Which of 13 crystals that contain oxygen has a mean nearest-neighbour distance of 2.761 Å, within 0.020 Å? To answer this, the mean nearest-neighbour distance was calculated one candidate at a time using r2SCAN in the unnamed code. The table below lists the known mean atomic mass of all the candidates.

```
candidate	structure	mean atomic mass (u)
Ca2LaTaO6	C2/m	49.6
BaSrZr2O6	I-42m	50.3
LiInO	C2/m	45.9
In3Ag5O4	C2/m	79.0
CsTeO4	I4_1/amd	54.1
Si2GeCO8	C2	22.4
SrZnSn2O6	P4/mmm	48.6
InCuO2	P3m1	52.6
SrSn2PbO6	Pmm2	62.8
La3ZrO	Pm-3m	104.8
Mn3CuO4	Fmmm	36.5
SiO2	Pbca	20.0
Ba5Ta2Nb2O15	P-3m1	61.4
```

Earlier results for crystals that contain oxygen show that those with a higher mean atomic mass mostly also have a larger mean nearest-neighbour distance, and this trend was used to guide the choice of candidates.

The first candidate is Ba5Ta2Nb2O15, whose mean nearest-neighbour distance comes out as 2.095 Å. Because the last result is too low, La3ZrO was taken next, as its mean atomic mass of 104.8 u is higher, and the calculation gives 2.757 Å. That is within the tolerance, which identifies this crystal as the one being searched for.